We asked at which biaxial strain in the (10-10) plane the band gap of Li2WGeO6 (R-3) reaches 2.54 eV, to within 0.02 eV, and answered this with PBE calculations in VASP 6.6.1. The setting can take only the values 0, +1.2, +2.4 and +3.6 %, and no other values were available for the calculations.

A first run at 0 % gives 2.64 eV.

Because the first run was made at an extreme setting and its value came out too high, the search can move in one direction only. With +1.2 %, the result is 2.53 eV. That result lies within the tolerance, so the search stops after two runs.